The density was to come to 3.4 g/cm³, within 0.3 g/cm³, for one of 12 crystals of three elements. The candidates were calculated singly with SevenNet-0 in SevenNet. Each candidate's mean atomic mass, known beforehand, is given in the table below.

| candidate | mean atomic mass (u) |
|---|---|
| NaHO (Pbcm) | 13 |
| NbAlC (P4/nmm) | 44 |
| Sr3PbF8 (Pm-3m) | 52 |
| AlGa2P3 (P3m1) | 43 |
| Ba2GeTe3 (P-3m1) | 122 |
| CrFeRh2 (I4/mmm) | 78 |
| MgCd2O3 (Cm) | 50 |
| VMnSb2 (P-3m1) | 87 |
| Zr3HfAl12 (Amm2) | 48 |
| NiPt3S4 (Pmmm) | 97 |
| Al5GaP6 (Cm) | 33 |
| PtRuO4 (Cmmm) | 60 |

Earlier results for crystals of three elements showed that those with a higher mean atomic mass mostly had a higher density. This guided the choice of candidates.

The search began with NaHO, which gave 2.2 g/cm³. Since the value fell short of the target, Al5GaP6, with its higher mean atomic mass of 33 u, was taken next, giving 2.6 g/cm³. By a straight line through the last two points, the target lay at a mean atomic mass of about 73 u. Among the remaining candidates CrFeRh2 was nearest (78 u) and gave 9.9 g/cm³. From the last two results, a linear estimate placed the target near a mean atomic mass of 38 u. The candidate closest to this, AlGa2P3 with 43 u, gave 3.4 g/cm³. This was the crystal that was sought, and the search stopped after four runs.